# Tuning the minimum direct gap of CdHgS2 (R3m) by thickness of a film with (11-20) faces

For CdHgS2 (R3m), the question was at which thickness of a film with (11-20) faces its minimum direct gap would equal 1.133 eV, to within 0.030 eV. Runs with PBE in VASP 6.6.1 were made to answer it. Only the settings 4.2, 6.3, 8.4 and 10.5 Å were available for the runs.

Starting at 4.2 Å, the first result was 1.621 eV.

Since the first run was at the limit of the range and gave too high a value, every remaining candidate lay on one side of it. The following run used 6.3 Å and returned 1.296 eV.

The result had moved towards the target but fell short, and the next run, at 10.5 Å, gave 0.974 eV.

With the target between the results at 6.3 Å and 10.5 Å, the next run was placed at 8.4 Å and gave 1.148 eV.

At 8.4 Å the result, 1.148 eV, met the target, so no further runs were needed beyond these four runs.